### SiSnC2 (R3m): solving for the share of Sn replaced by Ge that yields a given lattice parameter c

At what share of Sn replaced by Ge does SiSnC2 (R3m) reach a lattice parameter c of 16.060 Å, to within 0.050 Å? To find out, we run PET-OMat-S calculations in UPET 0.3.1 at several settings. The set of settings that can be run is fixed to 0, 25, 50, 75 and 100 %.

At 25 %, the first calculation comes out at 16.284 Å. This is too high. To find out which way the value moves, we make a second run at 50 % and get 16.048 Å. That is close enough to 16.060 Å, and the search ends after two runs.